Target: a minimum direct gap of 6.95 eV for LuYO3 (Pnma), with a tolerance of 0.03 eV. We vary the biaxial strain in the (100) plane and calculate each case with PBE0 in VASP. The atoms sit where a prior r2SCAN relaxation put them. The settings we can actually compute are -1.5, 0, +1.5 and +3 %, and no others.

The first run, at 0 %, gives 6.82 eV. This is below the target, and one run is not enough to know which way to move. At -1.5 % the result is 6.97 eV. The result matches 6.95 eV within the tolerance, which ends the search after two runs.